### Crystals that contain barium: screening by bulk modulus

This entry looks for a bulk modulus of 150.7 GPa, to within 6.0 GPa, among 12 crystals that contain barium, calculating one candidate at a time with LDA in Quantum ESPRESSO 7.5.

Previous calculations give these volumes per atom for the candidates.

```
candidate,structure,volume per atom (Å³)
BaHF,half-Heusler,18.935
BaSrTi2O6,Fm-3m,11.900
BaSe,rock salt,34.215
Ba2TaAlO6,Fm-3m,12.276
BaO,rock salt,20.331
Ba3CdF8,Pm-3m,16.972
BaNbO3,cubic perovskite,13.276
BaZrO3,cubic perovskite,14.331
Ba2TeSe,P4/mmm,37.570
Ba3MgO4,Pm-3m,18.459
Ba2AsCl,R-3m,33.691
BaPb3Se4,Pm-3m,29.305
```

For crystals that contain barium, past results show a larger volume per atom usually together with a lower bulk modulus. Candidates are picked accordingly. First candidate: BaSe, with a bulk modulus of 44.4 GPa. Below target, so the next pick is BaHF, whose volume per atom, 18.935 Å³, is smaller. Result: 51.5 GPa. Too low. Next is BaSrTi2O6, which has a smaller volume per atom (11.900 Å³), giving 197.7 GPa. The two most recent results, joined by a straight line, point to a volume per atom of roughly 14.162 Å³. BaZrO3, with 14.331 Å³, is the nearest remaining candidate, and its calculation gave 175.4 GPa. A linear estimate from the last two results places the target near a volume per atom of 17.024 Å³. The closest remaining candidate is Ba3CdF8 (16.972 Å³), which gives 81.8 GPa. Ending the search at this point. The runs made so far, read together with the search rule, place the volume per atom of the wanted crystal between 14.331 Å³ and 16.972 Å³. No candidate left untried has a volume per atom in that interval. The nearest we came was BaZrO3's value of 175.4 GPa.